## SrHfO3 (I4/mcm): adjusting biaxial strain in the (001) plane to reach a required minimum direct gap

Problem: determine the biaxial strain in the (001) plane that gives SrHfO3 (I4/mcm) a minimum direct gap of 4.19 eV ± 0.02 eV. Method: PBE, as run in CP2K. The admissible settings are 0, +1.5, +3 and +4.5 %, and no values between them are computed.

Starting at +1.5 %, the calculation gives 4.11 eV. The target is higher than this. A second run, at +3 %, is needed to see in which direction to proceed, and it gives 4.03 eV. From a linear estimate based on the last two runs, the target should be reached at roughly 0.0 %. The nearest available setting is 0 %, so the next run is made there. It gives 4.19 eV. This is within the tolerance, so the search ends.

For reference, the runs described so far are listed below in chronological order.

```
strain (%)  minimum direct gap (eV)
1.5                            4.11
3                              4.03
0                              4.19
```